This search goes through 9 crystals of space group Pmmm one at a time, calculating the lattice parameter a with LAK in VASP, until one reaches 3.603 Å within 0.030 Å. The mean atomic mass of every candidate is already known and is listed below.

| candidate | mean atomic mass (u) |
|---|---|
| Ti2SiGe | 49.11 |
| TiPtSi2 | 74.78 |
| ZrHf2TiO8 | 52.01 |
| HfTiO4 | 48.39 |
| HfTi2SiO8 | 35.86 |
| TaAlB4 | 41.86 |
| Hf2SiGe | 114.42 |
| Ta2Co3Ru3 | 105.24 |
| TaNbSi2 | 82.51 |

Previous results suggest that, for crystals of space group Pmmm, the lattice parameter a is mostly larger where the mean atomic mass is higher. Candidates are picked with this in mind.

Starting with Ta2Co3Ru3: 3.805 Å. Above target, hence a candidate with a lower mean atomic mass: TaNbSi2, with 82.51 u, giving 3.608 Å. That matches the target of 3.603 Å. Search closed after two runs.